## Finding the biaxial strain in the (001) plane that gives Al2NiRu (P4/mmm) a wanted mean nearest-neighbour distance

At which biaxial strain in the (001) plane does the mean nearest-neighbour distance of Al2NiRu (P4/mmm) reach 2.5598 Å, within 0.0020 Å? This is answered with PBE calculations in VASP. The available settings are -1.6, -0.8, 0, +0.8 and +1.6 %. Runs at other values are not possible.

Starting at +0.8 %, the value comes out as 2.5683 Å. The value so far is too high. Since stretching a crystal usually moves its atoms apart, the next setting should lie on the side that corrects this, so the next run uses 0 %. It gives 2.5599 Å. With this, the target 2.5598 Å is met within the tolerance. The search is complete.